This section searches for the thickness of a film with (110) faces at which Fe (bcc) has a density of states near the Fermi level of 1.16 states/eV per atom, within 0.01 states/eV per atom. The runs use LDA in SIESTA 5.4.2. These calculations start from structures that had already been relaxed with PBEsol. No values are stored for settings other than 5.9, 9.9, 13.8 and 17.7 Å.

The first run, at 13.8 Å, gives 1.06 states/eV per atom. One run cannot show the direction, and this one came out too low. The next run, at 17.7 Å, gives 1.05 states/eV per atom.

The wrong way, then. A run on the opposite side, at 9.9 Å, gives 1.16 states/eV per atom. That result is close enough to 1.16 states/eV per atom, and the search stops after three runs.